Finding the biaxial strain in the (001) plane that gives AlGa3As2P2 (Pm) a set density

For AlGa3As2P2 (Pm), we search for the biaxial strain in the (001) plane that brings the density to 4.01 g/cm³. A result within 0.01 g/cm³ counts as a match. The method is GFN1-xTB, and the program is tblite. The runs are limited to -1.6, -0.8, 0, +0.8 and +1.6 %.

The first result, at 0 %, is 4.10 g/cm³. The value so far is too high. We know that stretching a crystal usually lowers its density. So the next run used +1.6 %. It gave 4.01 g/cm³. This is within the tolerance, and the search is finished.